To find a maximum zone-centre phonon frequency without LO shift of 117 cm⁻¹, within 10 cm⁻¹, among 8 crystals of four elements, we calculate the maximum zone-centre phonon frequency without LO shift of single candidates in turn, with PET-OMAD-S in UPET. We start from values of bulk modulus that were already calculated for every candidate:

```json
[
  {"candidate": "Cs2AgSbI6", "structure": "P4/mmm", "bulk modulus (GPa)": 19},
  {"candidate": "TiAlAgIr", "structure": "F-43m", "bulk modulus (GPa)": 176},
  {"candidate": "TaVSi2Ge2", "structure": "Cm", "bulk modulus (GPa)": 159},
  {"candidate": "HfTaWC3", "structure": "Imm2", "bulk modulus (GPa)": 295},
  {"candidate": "Ga5InAs5N", "structure": "P3m1", "bulk modulus (GPa)": 68},
  {"candidate": "Y3ZnTlP4", "structure": "P-43m", "bulk modulus (GPa)": 43},
  {"candidate": "GaIn3Sb3N", "structure": "Pmm2", "bulk modulus (GPa)": 56},
  {"candidate": "CaHfCd2Sn4", "structure": "P4/mmm", "bulk modulus (GPa)": 61}
]
```

Earlier results for crystals of four elements show that those with a higher bulk modulus mostly have a higher maximum zone-centre phonon frequency without LO shift. We use this to guide the choice. We begin with Y3ZnTlP4, for which the calculation gives 299 cm⁻¹. Since we are above the target, we choose a crystal with a lower bulk modulus. Cs2AgSbI6, at 19 GPa, gives 118 cm⁻¹. That is close enough to the target of 117 cm⁻¹, so this crystal is our answer.